To find out at which biaxial strain in the (010) plane the volume per atom of Al2Ga2SbAs2P (Aem2) equals 22.676 Å³ within 0.070 Å³, a series of r2SCAN runs was made in VASP 6.6.1. Runs exist for -4.5, -3, -1.5 and 0 % and for no other settings.

A first calculation at 0 % comes out at 23.628 Å³. The value so far is too high. Since stretching a crystal usually gives it more volume, the next setting to try is −3 %, which gives 22.659 Å³. That result is within the tolerance, which ends the search. An interpolation between the runs puts the exact value of 22.676 Å³ at about −2.95 %.